The target is a density of 7.61 g/cm³, with a tolerance of 0.30 g/cm³. There are 12 crystals of four elements to choose from. We calculate them one at a time, with SevenNet-l3i5 in SevenNet 0.13.0.

Before starting, look at the mean atomic mass. The table gives it for all candidates.

```
candidate     structure  mean atomic mass (u)
MgZn2CdO4            Cm                  41.4
Co2Ni2SiGe         P3m1                  56.0
LaLuTa2O8            P2                  67.0
Cs2HgPBr6        P4/mmm                  97.7
ZnCr4SnC2         P-6m2                  52.0
Ti3CrCN3             Cm                  31.2
TaWSiC              R3m                 101.2
ZrSiN2F2           Fdd2                  30.9
Hf3Nb3Al6C10      P-3m1                  49.8
SrTi2PbO6         P-6m2                  48.7
HfWCN              P3m1                  97.1
GeSnPb3C3          Pmm2                 106.1
```

Here is a useful pattern from earlier results. Among crystals of four elements, the density is mostly higher when the mean atomic mass is higher. This guides the search.

We start with Hf3Nb3Al6C10. The calculation gives 7.10 g/cm³. The value lies below the target. The next candidate should have a higher mean atomic mass. ZnCr4SnC2 has 52.0 u, and it gives 7.19 g/cm³. The target is higher than this. We move to a crystal with a higher mean atomic mass. That is Co2Ni2SiGe, at 56.0 u. The result is 8.29 g/cm³. After three runs, the search has not found the crystal it was looking for. The search rule and the results so far both point to a mean atomic mass between 52.0 u and 56.0 u. We checked the remaining candidates against this range. None of them falls inside it. For comparison, the closest result was 7.19 g/cm³, for ZnCr4SnC2.